Tuning the density of CaMgHN (I4_1md) by biaxial strain in the (100) plane

This section locates, by LDA calculations in CP2K, the biaxial strain in the (100) plane for which the density of CaMgHN (I4_1md) equals 2.590 g/cm³ within 0.006 g/cm³. Calculations are available only at -1.5, -0.75, 0, +0.75 and +1.5 %.

The calculation at -0.75 %, the starting point, gives 2.578 g/cm³. It is known that stretching a crystal usually lowers its density. As the result was too low, the search moved to -1.5 % and obtained 2.609 g/cm³. Although 2.590 g/cm³ falls between the results for the adjacent settings -1.5 % and -0.75 %, neither lies within the tolerance. The closest result is 2.578 g/cm³, from -0.75 %. A linear estimate between the two places the target at about -1.04 %.